## In-plane stress of LiAlSi (half-Heusler) as a function of biaxial strain in the (110) plane

The search described here concerns the biaxial strain in the (110) plane at which the in-plane stress of LiAlSi (half-Heusler) attains 1.769 GPa, allowing a deviation of 0.300 GPa. It relies on calculations with PBEsol+D3(BJ), run in VASP 6.6.1. The set of permitted settings comprises -2, -1, +1 and +2 % and nothing beyond these.

The first run, at -1 %, gives -1.785 GPa. The result so far is too low. The relation that more stretching needs more tensile stress determines the side on which the search continues, and the calculation at +1 % yields 1.615 GPa. This agrees with the target within the tolerance, so no further calculation is required.